Selection from sheets that contain vanadium by net spin moment per atom

The search covers 11 sheets that contain vanadium, with the aim of finding a net spin moment per atom of 0.78 μB (tolerance 0.03 μB). Candidates were calculated one after another with PBEsol in GPAW 26.7.0.

Earlier calculations give the following values of the density of states near the Fermi level for the candidates.

```
candidate  DOS within 0.2 eV of the Fermi level (states/eV per atom)
VAlTe2Se2                                                       0.45
TiVSe2S2                                                        0.57
V3Se4                                                           0.98
VPtSe2S2                                                        0.38
VWTe4                                                           0.59
V2Te3S                                                          0.65
Hf3VSe7S                                                        0.44
V2SiO2                                                          0.90
YVS6                                                            0.39
Hf3VS8                                                          0.34
Hf2VSnS8                                                        0.33
```

For sheets that contain vanadium, earlier results indicate that the net spin moment per atom tends to be larger when the density of states near the Fermi level is higher. This was used to select the next candidate.

First, VWTe4 was calculated. The result is 0.09 μB.

To raise the result, a candidate with a higher density of states near the Fermi level was selected: V3Se4, with 0.98 states/eV per atom. It gives 0.92 μB.

Connecting the last two results by a straight line gives a density of states near the Fermi level of about 0.91 states/eV per atom for the target. The next candidate, V2SiO2 (0.90 states/eV per atom), gives 0.18 μB.

The search was stopped after three runs. According to the results so far and the rule used to select candidates, the sought crystal should have a density of states near the Fermi level in the range 0.90 states/eV per atom to 0.98 states/eV per atom. No untried candidate lies in this range, and the closest value obtained was 0.92 μB, for V3Se4.